For BN (P6_3/mmc), I searched for the biaxial strain in the (0001) plane that sets its strain normal to the plane to -0.278 %, within 0.050 %, using rev-vdW-DF2 in CP2K 2026.2. Only the following settings could be computed: -3, -1.5, +1.5 and +3 %.

The first calculation, at +3 %, comes out at 0.383 %.

At the edge of the available range, the first setting gives a value above the target. The search is thus restricted to one side. Setting -1.5 % is tried next and yields -0.254 %. That is close enough to the target of -0.278 %, so the search ends after two runs.